Which biaxial strain in the (110) plane gives YBi2ClO4 (P4/mmm) a volume per atom of 16.187 Å³? We accept results within 0.030 Å³. The calculations use CP2K with LDA. We can only run the calculation at 0, +0.75, +1.5 and +2.25 %. No other settings are available.

We begin with 0 % and obtain 16.004 Å³.

So far the result is too low. Because stretching a crystal usually gives it more volume, the next setting is +0.75 %. It gives 16.199 Å³.

This is close enough to 16.187 Å³. The search ends after two runs.

An interpolation between the runs puts exactly 16.187 Å³ at about +0.704 %.